Finding the biaxial strain in the (0001) plane that gives NbSiC2 (P3m1) a chosen volume per atom

The task is to find the biaxial strain in the (0001) plane at which NbSiC2 (P3m1) has a volume per atom of 12.1 Å³. A result within 0.1 Å³ counts. We use r2SCAN in VASP. Keep in mind that we cannot pick any setting we like. Runs exist for -1, 0, +1 and +2 % and nothing else.

We begin with a run at 0 %. It returns 12.3 Å³. So far the value is too high. Since stretching a crystal usually gives it more volume, the search moves to -1 %. That run gives 12.1 Å³. The result lies within the tolerance. The search is over after two runs.